Searching crystals of space group Amm2 for a given band gap

We are looking among 14 crystals of space group Amm2 for one with a band gap of 0.54 eV, give or take 0.10 eV. Each candidate is calculated separately with PBEsol in Quantum ESPRESSO. We already have the mean nearest-neighbour distance for all candidates from earlier calculations. Here they are.

```
candidate	mean nearest-neighbour distance (Å)
ScHf5FeSb2	2.74
GaIn3P4	2.45
AlGa2InP4	2.38
KScTi2O6	1.96
CsPbBr3	3.11
Mg3Cu5	2.56
ZnBe3O4	1.66
ZrTi2NbSi8	2.51
Cd2Hg2TeSeS2	2.60
Ti3Cu5IrW	2.56
IrRu5WMo	2.67
Al2GaInP4	2.38
K3TaNb2B2O12	1.84
VIn2PO8	1.70
```

Earlier results for crystals of space group Amm2 show that those with a larger mean nearest-neighbour distance mostly have a smaller band gap. We use this to choose the next candidate.

1. First up is Mg3Cu5, which gives 0.00 eV.
2. The result falls short, so we pick AlGa2InP4, whose mean nearest-neighbour distance is smaller at 2.38 Å. We get 1.05 eV.
3. From the last two results, a straight line gives a mean nearest-neighbour distance of about 2.47 Å. Closest among the rest is GaIn3P4 at 2.45 Å, which gives 0.54 eV.

This is the crystal we were after, found after three runs.